**Finding a wanted formation energy among crystals that contain iridium**

Using HSE06 in the unnamed code, the formation energy is calculated for candidates from a set of 11 crystals that contain iridium, one after another, until one reaches -0.50 eV/atom within 0.03 eV/atom. Each candidate's mean atomic mass is known beforehand and appears in the following table.

| candidate | structure | mean atomic mass (u) |
|---|---|---|
| IrGe | Pnma | 132.43 |
| InIrO4 | I4_1md | 61.84 |
| NiIrGe2 | Pmc2_1 | 99.04 |
| Ti2Co3PtIr2 | C2/m | 106.51 |
| Ta6RhIr | Pm-3 | 172.60 |
| MnCoIrGe | F-43m | 94.68 |
| Al4CoNi2Ir | Pmmm | 59.56 |
| Ni2Ir2SiGe | P4mm | 100.42 |
| SrIrAs | P6_3/mmc | 118.25 |
| GaIrO4 | I4_1md | 54.32 |
| IrWO4 | Cmmm | 73.34 |

Earlier results for crystals that contain iridium indicate that the mean atomic mass and the formation energy mostly rise together. Candidates with a higher mean atomic mass are therefore expected to have a higher formation energy.

1. The first calculation is made for Ni2Ir2SiGe and yields -0.38 eV/atom.
2. Because the last result is too high, the search moves to a crystal with a lower mean atomic mass, namely MnCoIrGe (94.68 u). The result is -0.47 eV/atom.

That result is within the tolerance, so this is the crystal that was sought.